For Ge7SnTe3Se5 (Pm), we look for the share of Te replaced by S that brings the band gap to 0.352 eV, allowing a deviation of 0.020 eV, and we do so by running LDA calculations in PySCF. All crystal structures had first been relaxed with rev-vdW-DF2, and the calculations were then carried out on those structures. The only settings at which we can run the calculation are 0, 33.3, 66.7 and 100 %.

Our first run is made at 66.7 % and returns 0.562 eV. The value is above the target, but from one run alone we cannot tell in which direction to go. A second run at 0 % gives 0.341 eV. Since this is within the tolerance of the target, the search ends at this point.